The aim is to find the strain along [010] under uniaxial stress at which the uniaxial stress of SrHgPBr (Pmm2) reaches -0.421 GPa, to within 0.090 GPa. This is determined from calculations with PBE+D3(BJ) in VASP. Calculations are available only at -2, -1, +1 and +2 %.

Starting at +2 %, the result is 0.987 GPa. At this stage the result is too high. It is known that more stretching needs more tensile stress, so the search moved to -1 %, which gave -0.448 GPa. That is close enough to the target of -0.421 GPa, and the search stops after two runs.